This section seeks the shear strain between [110] and [001] that brings the band gap of AlB3N4 (P-43m) to 3.407 eV, within 0.010 eV. The calculations are done with PBEsol in Quantum ESPRESSO. Only the settings 0, +1.12, +2.25 and +3.38 % were available for the runs.

At +2.25 %, the first run yields 3.346 eV. The value is too low. Which way to move is not yet known from one run, so 0 % is tried next and gives 3.474 eV.

A straight line through the last two runs reaches the target at about +1.2 %. The nearest available setting is +1.12 %, and it gives 3.412 eV. Since this result is close enough to the target of 3.407 eV, the search ends.